Finding the pressure that gives ZrHfNbVO8 (I-4) a prescribed lattice parameter c

The question to be answered is at which pressure the lattice parameter c of ZrHfNbVO8 (I-4) reaches 10.25 Å, within 0.01 Å. It is answered by calculations with PBEsol in the unnamed code. The settings at which a calculation may be performed are restricted to 0, 1.5, 3, 4.5 and 6 GPa.

At 0 GPa, the calculation yields 10.32 Å. It is known that pressure usually shortens the lattice parameters. With the current value too high, the setting is therefore moved to 1.5 GPa, and 10.28 Å is obtained.

The linear estimate from the last two runs is about 2.6 GPa. Since 3 GPa is the nearest available setting, it is chosen, and it gives 10.25 Å. Since this lies within the tolerance, no further run is needed.

In the table that follows, the runs are reproduced in the sequence in which they were carried out.

| pressure (GPa) | c (Å) |
|---|---|
| 0 | 10.32 |
| 1.5 | 10.28 |
| 3 | 10.25 |